Which strain along [001] under uniaxial stress brings the band gap of HfPtS4 (P2/m) to 1.06 eV, within 0.01 eV? HSE06@PBE calculations in GPAW 26.7.0 give the answer. Before these calculations, the crystal structures had been relaxed with PBE+D3(BJ). We can run at -4.5, -3, -1.5 and 0 % only.

At 0 %, the first run gives 1.26 eV. Because the first run already sits at the end of the available range and its result is too high, the search continues on the one remaining side with -1.5 %, which yields 1.23 eV. Right direction, not far enough. Next is -3 %, which gives 1.16 eV. Drawing a straight line through the last two results puts the target near -5.1 %. The closest available setting is -4.5 %, which gives 1.06 eV. That is close enough to the target of 1.06 eV, and the search stops after four runs.